This search looked for the pressure at which LaFeO3 (R-3c) had a density of 7.19 g/cm³, within 0.02 g/cm³. All runs used PBEsol in Quantum ESPRESSO. Only the settings 0, 4, 8 and 12 GPa were accessible to the calculations.

We started at 12 GPa, which gave 7.65 g/cm³.
Because pressure raises the density, a value that was too high pointed towards 8 GPa. The run at 8 GPa gave 7.52 g/cm³.
A linear estimate from the last two runs put the target at about -2.2 GPa, so we ran at 0 GPa, the closest setting available. It gave 7.20 g/cm³.
That result was close enough to 7.19 g/cm³, so the search stopped after three runs.